The aim is to find, among 11 films with (11-20) faces, one with an ionisation energy of 4.74 eV, to within 0.10 eV. Candidates are calculated one after another with optB88-vdW, using CP2K. Structural relaxation was done first, with r2SCAN, and the calculations here were run on the resulting structures.

Earlier calculations give the following values of band gap for the candidates.

| candidate | crystal structure | film | band gap (eV) |
|---|---|---|---|
| CdSnAs2(11-20) | R-3m | 4.0 Å | 1.3 |
| Sr2Au2AsP(11-20) | P-6m2 | 4.4 Å | 0.6 |
| TaSiC2(11-20) | R3m | 6.4 Å | 0.2 |
| GaCuO2(11-20) | R-3m | 5.9 Å | 0.6 |
| Al4PN3(11-20) | P3m1 | 8.2 Å | 1.1 |
| Sc3AlN4(11-20) | R-3m | 6.2 Å | 1.2 |
| SrBi2O6(11-20) | P-31m | 5.6 Å | 0.9 |
| Al3In2P5(11-20) | R3m | 8.0 Å | 1.5 |
| BaAgAs(11-20) | P6_3/mmc | 4.5 Å | 0.7 |
| NaSbO3(11-20) | R-3 | 5.3 Å | 2.3 |
| ZnCd4Te5(11-20) | R3m | 4.5 Å | 2.2 |

Earlier results for films with (11-20) faces show that those with a larger band gap mostly have a higher ionisation energy. This guides the choice of the next candidate.

We start with BaAgAs(11-20). Its ionisation energy comes out as 3.58 eV. The result is too low. We move to a crystal with a larger band gap, CdSnAs2(11-20) (1.3 eV), which gives 5.33 eV. From the last two results, a straight line meets the target at a band gap of roughly 1.1 eV. Among those left, Al4PN3(11-20) is nearest with 1.1 eV, and its result is 4.72 eV. Since this lies within the tolerance, the search ends with this crystal.